For CdGeP2 (I-42d), the biaxial strain in the (001) plane was sought at which the strain normal to the plane equalled 0.548 % to within 0.100 %. The strain normal to the plane was calculated with HSE06 using the unnamed code. Only the settings -1, -0.5, +0.5 and +1 % were accessible to the calculations.

The first run, at +0.5 %, gave -0.571 %.

The current value was too low, and because a crystal that is stretched in a plane usually gets thinner across it, the search turned to the side this implied. At -1 % the result was 1.122 %.

A linear estimate from the last two runs placed the target near -0.49 %. The run was made at the closest available setting, -0.5 %, and gave 0.564 %.

As this was within the tolerance, the search stopped at that point.